Which of 12 crystals that contain selenium has a minimum direct gap of 2.7 eV, within 0.1 eV? The minimum direct gap is calculated for one candidate at a time, with PW91 in FLEUR. The crystal structures had been relaxed with PBE before these calculations.

The following table gives the known mean atomic mass of each candidate.

| candidate | structure | mean atomic mass (u) |
|---|---|---|
| ZnHg2Se3 | C2 | 117 |
| KNbSe2 | P6_3/mmc | 72 |
| PbSe | rock salt | 143 |
| ZnIn2Se4 | I-4 | 87 |
| SnPbTeSe | R3m | 133 |
| Zn2SeS | P6_3mc | 60 |
| CaPbSe2 | P4/mmm | 101 |
| Ge2TeSe | R-3m | 88 |
| SrLi4Se2Br2 | P4/mmm | 48 |
| ZnSe | zinc blende | 72 |
| MgPbTeSe | R3m | 110 |
| MgCd2SeS2 | P3m1 | 65 |

The choice was guided by earlier results for crystals that contain selenium, in which the minimum direct gap is mostly smaller where the mean atomic mass is higher. The search begins with MgCd2SeS2, which gives 1.4 eV. A crystal with a lower mean atomic mass is required, as the last value is too low. SrLi4Se2Br2, whose mean atomic mass is 48 u, yields 2.7 eV. The target 2.7 eV is thereby met, so this crystal was taken as the one looked for.